We want to find, among 13 crystals that contain indium, one whose effective hole mass is 1.16 mₑ to within 0.07 mₑ. Each candidate is calculated in turn with SCAN in VASP. Before these calculations, all structures were relaxed with PBE. For each candidate the band gap is already known from earlier calculations. These values are collected below.

```
candidate        structure  band gap (eV)
ScAl2GaIn2N6            Cm          1.771
Sc4GaIn2N7            Imm2          1.514
Sc3Al3In2N8             Cm          2.269
InP            zinc blende          0.754
In4AsP3                 Cm          0.444
ScAlGaInO6              Cm          3.056
ScGa3In2N6              Cm          1.260
Sc2AlIn2N5            I4mm          0.593
AlGa2In3AsP5            P1          1.036
Y3Sc2Al6InN12         P31m          2.391
Y3ScAl6In2N12         P31m          2.205
AlInN2O8                C2          3.693
ScAl3In2N6              Cm          2.033
```

Earlier results help here. Among crystals that contain indium, those whose band gap is larger mostly have an effective hole mass that is larger, and this guides the choice.

For AlInN2O8, the first candidate, the result is 3.44 mₑ. Since the result is too high, we move to AlGa2In3AsP5, whose band gap of 1.036 eV is smaller. Its result is 0.19 mₑ. A straight line through the last two results puts the target at a band gap of about 1.829 eV. Of the remaining candidates, ScAl2GaIn2N6 comes nearest with 1.771 eV, and it gives 0.95 mₑ. A linear estimate from the last two results suggests a band gap near 1.974 eV. The closest remaining candidate is ScAl3In2N6, at 2.033 eV, which yields 1.18 mₑ. That settles the search: this crystal is the one that was looked for.